At what strain along [0001] under uniaxial stress does the volume per atom of K4TaSbO6 (P3) reach 17.13 Å³, within 0.04 Å³? Calculations with PBE in the unnamed code are used to answer this. Runs can be performed only at -4.5, -3, -1.5 and 0 %.

The initial run is made at 0 % and gives 17.85 Å³.

Given that stretching a crystal usually gives it more volume, a value that is too high points towards -1.5 %. The run at that setting gives 17.59 Å³.

A straight line through the last two runs reaches the target at about -4.2 %. The nearest available setting, -4.5 %, gives 17.10 Å³.

The result meets the target within the tolerance, and the search stops here, after three runs.